### Searching crystals of space group I4/mmm for a wanted density

We look for a density of 6.431 g/cm³, within 0.300 g/cm³, among 8 crystals of space group I4/mmm, calculating one candidate at a time with PET-OMAD-S in UPET.

For guidance we use the mean atomic mass, which is known for all candidates:

| candidate | mean atomic mass (u) |
|---|---|
| Ti4Al3Cu | 42.0 |
| ScCu2 | 57.3 |
| Ca2Sb | 67.3 |
| Ta2NbC3 | 81.8 |
| Hf3CN2 | 95.9 |
| HfAl3 | 64.9 |
| In3Sb2P | 103.2 |
| Li4AsI | 38.3 |

Earlier results for crystals of space group I4/mmm show that those with a higher mean atomic mass mostly have a higher density. We use this to guide the choice.

Candidate one is Hf3CN2, and its density is 13.670 g/cm³. The result is above the target, so we move to a lower mean atomic mass. The crystal ScCu2, at 57.3 u, gives 6.556 g/cm³. This crystal meets the target within the tolerance, and the search ends after two runs.